**A target longitudinal speed of sound among crystals of space group I-4m2**

One at a time, 8 crystals of space group I-4m2 are calculated with EAM in LAMMPS until one shows a longitudinal speed of sound of 4.9 km/s, within 0.1 km/s. Listed below is the volume per atom of each candidate, taken from earlier calculations.

```
candidate  volume per atom (Å³)
CoNiCu2                  11.376
Ni2PdPt                  12.781
CoNi2Pd                  12.109
FeCoPt2                  12.829
AlCu2Pt                  13.147
CoNiPt2                  12.766
AlCuPt2                  13.966
CoNi2Cu                  11.175
```

Earlier results for crystals of space group I-4m2 show that those with a larger volume per atom mostly have a lower longitudinal speed of sound, which guides the choice among these candidates.

1. The search starts with CoNi2Cu, which gives 5.5 km/s.
2. With the result above the target, CoNi2Pd is chosen for its larger volume per atom of 12.109 Å³. It gives 4.9 km/s.

The crystal thus meets the target within the tolerance, and the search ended.